I was looking for one among 9 crystals of three elements with a density of 8.33 g/cm³, to within 0.06 g/cm³. Each candidate was calculated in turn in LAMMPS 22 Jul 2025 using MEAM. Each candidate's mean atomic mass was known in advance and is given here.

```
candidate,mean atomic mass (u)
Mn4FeCo3 (P4/mmm),56.5
CrFeNi2 (P4mm),56.3
TiAlNi4 (F-43m),51.6
FeCoNi6 (Fm-3m),58.4
Mn2FeCo9 (P4/mmm),58.0
MnFe3Ni12 (P4/mmm),57.9
TiAlNi (Amm2),44.5
Fe2CoNi2 (I4mm),57.6
Fe3Co3Ni4 (P4mm),57.9
```

For crystals of three elements, a higher mean atomic mass had mostly gone with a higher density in earlier results. I chose candidates with that in mind.

The first candidate was Mn2FeCo9, and its density came out as 8.59 g/cm³. Too high, so I moved to a lower mean atomic mass and tried Mn4FeCo3, whose mean atomic mass is 56.5 u. The result was 8.15 g/cm³. Joining the last two results with a straight line gave about 57.1 u for the mean atomic mass needed. I picked Fe2CoNi2 (57.6 u), the nearest one left, and got 8.44 g/cm³. No untried candidate had a mean atomic mass between 56.5 u and 57.6 u, which is where the results and the search rule placed the crystal we were after. I closed the search at that point. The closest value came from Fe2CoNi2, at 8.44 g/cm³.